Here's the question: at which pressure does the density of BeSe (zinc blende) reach 4.47 g/cm³, to within 0.04 g/cm³? We answer it with MACE-MPA-0+D3(BJ) calculations in MACE. Here the choice is fixed in advance: a run is possible at 0, 5, 10 and 20 GPa and at no other setting.

We start at 0 GPa and get 4.26 g/cm³. Here is the reasoning. The value is too low, and pressure raises the density. Following that, we pick 5 GPa and get 4.48 g/cm³. That is within the tolerance, so we stop. If we interpolate between the runs, we'd hit exactly 4.47 g/cm³ at roughly 4.77 GPa.